At what biaxial strain in the (11-20) plane does Al2O3 (R-3c) reach a volume per atom of 8.584 Å³, within 0.010 Å³? To find out, I run calculations with r2SCAN in the unnamed plane-wave code. Runs are possible only at the following settings: -0.75, 0, +0.75 and +1.5 %.

I start at 0 %, which gives 8.496 Å³.

The value so far is too low. Since stretching a crystal usually gives it more volume, the next run moves to +1.5 %, which gives 8.679 Å³.

The straight line through the two latest points crosses the target at roughly +0.72 %. At +0.75 %, the nearest setting, the value is 8.587 Å³.

The result is within the tolerance, so no further runs are needed. The search took three runs in total.